## Target Fermi velocity of MoP (WC type) and the corresponding pressure

The question is at which pressure the Fermi velocity of MoP (WC type) comes to 6.14 ×10⁵ m/s, within 0.02 ×10⁵ m/s. It was answered by calculations with WC using Elk. Relaxation of the crystal structures had been carried out with PBE before these calculations. Calculations can be performed only at the following settings: 0, 2.5, 5 and 10 GPa.

The search was begun at 0 GPa, where 6.01 ×10⁵ m/s was obtained.

Since the first run, at the outermost setting, gave too low a value, only one direction was left open. Accordingly, 2.5 GPa was examined next, and 6.13 ×10⁵ m/s was obtained.

As this falls within the tolerance, no further settings were examined.